The aim is to find the biaxial strain in the (111) plane at which Cu3AsS4 (P-43m) has a density of 4.618 g/cm³, to within 0.010 g/cm³. The runs use PBEsol in VASP 6.6.1. Only the settings -2, -1, 0, +1 and +2 % are available, so the search is limited to these values.

At -2 %, the first result is 4.672 g/cm³. Because stretching a crystal usually lowers its density and the current value is too high, the next setting to try is -1 %. This yields 4.619 g/cm³. This meets the target of 4.618 g/cm³ within the tolerance. The search is complete.